## Strain along [001] under uniaxial stress as a control on the density of PdPt3Si2Ge2 (Pm)

The aim is to find the strain along [001] under uniaxial stress at which PdPt3Si2Ge2 (Pm) attains a density of 11.901 g/cm³, to within 0.004 g/cm³. Calculations with PBEsol in GPAW provide the answer. Only the settings -0.8, 0, +0.8 and +1.6 % enter the calculations, so the answer must come from among them.

Starting at 0 %, we find 11.954 g/cm³. The value so far is too high. Since stretching a crystal usually lowers its density, the search moves to +0.8 %, which gives 11.927 g/cm³. From the last two runs, a linear estimate gives about +1.57 %. The nearest setting we can use is +1.6 %, which yields 11.899 g/cm³. This is within the tolerance of the target value, so the search ends.